### Setting the strain along [001] under uniaxial stress to match a wanted maximum zone-centre phonon frequency without LO shift for NaZn2Ge2 (I4/mmm)

The question here is at which strain along [001] under uniaxial stress the maximum zone-centre phonon frequency without LO shift of NaZn2Ge2 (I4/mmm) reaches 262 cm⁻¹, within 1 cm⁻¹. We answer it with PBEsol calculations in the unnamed code. The set of settings that can be run is fixed to -2, -1, 0, +1 and +2 %.

Running at 0 % first, we obtain 252 cm⁻¹.

This is too low. To find out which way the value moves, we make a second run at -2 % and get 262 cm⁻¹. The result falls within the tolerance, which completes the search.